# Matching a target lattice parameter a within a set of crystals of the NiAs type

Which of 8 crystals of the NiAs type has a lattice parameter a of 3.998 Å, within 0.030 Å? We calculate the lattice parameter a with PET-OMAD-S in UPET, one candidate at a time.

The table below lists the mean atomic mass of each candidate, which is already known.

\begin{tabular}{lr}
\hline
candidate & mean atomic mass (u) \\
\hline
AlAs & 50.95 \\
ScTe & 86.28 \\
GaSb & 95.74 \\
VAs & 62.93 \\
BAs & 42.87 \\
TiTe & 87.73 \\
GaAs & 72.32 \\
InAs & 94.87 \\
\hline
\end{tabular}

Earlier results for crystals of the NiAs type show that those with a higher mean atomic mass mostly have a larger lattice parameter a. We use this to guide the choice.

1. The first candidate is InAs, and its lattice parameter a comes out as 3.948 Å.
2. Too low. Next is GaSb, whose mean atomic mass is higher, at 95.74 u. Its result is 4.015 Å.

That meets the target of 3.998 Å within the tolerance, so this is the crystal we wanted.